NaBr (rock salt): setting the mean nearest-neighbour distance by pressure

The aim is to find the pressure at which the mean nearest-neighbour distance of NaBr (rock salt) reaches 2.908 Å, to within 0.008 Å. Calculations with r2SCAN in VASP 6.6.1 are used for this. Runs can be performed only at 0, 1.5, 3 and 6 GPa.

At 0 GPa, the first result is 2.966 Å.

3 GPa is chosen next because the value is too high and pressure usually brings the atoms closer together. It gives 2.864 Å.

The straight line through the two most recent runs meets the target at about 1.7 GPa. At 1.5 GPa, the nearest setting, the result is 2.909 Å.

This is within the tolerance, so the search ends.